# Search for a target minimum direct gap among crystals of three elements

To find which of 10 crystals of three elements has a minimum direct gap of 0.4 eV within 0.1 eV, candidates are calculated singly with vdW-DF-cx in Quantum ESPRESSO. Before these calculations, all structures had been relaxed with rev-vdW-DF2.

The candidates and their known mean atomic masses are:

```
candidate	mean atomic mass (u)
CdPb5S6 (Cmm2)	111.7
TiGeO3 (R-3)	33.7
Ca3SnCl8 (P3m1)	43.5
W3MoTe8 (P-6m2)	139.0
PbIBr (R3m)	138.0
SnBi4Te7 (P-3m1)	154.0
Ca3SnI8 (P3m1)	104.5
Ca3SnBr8 (P3m1)	73.2
WMo3Te8 (P-6m2)	124.4
GeBi4Te7 (P-3m1)	150.1
```

Among crystals of three elements, a higher mean atomic mass has mostly gone with a smaller minimum direct gap in earlier results. The search uses this to pick the next candidate. The search starts with PbIBr, which gives 2.4 eV. Since the value is above the target, SnBi4Te7 is chosen for its higher mean atomic mass of 154.0 u. Its result is 0.3 eV. The crystal matches the target of 0.4 eV. The search ends after two runs.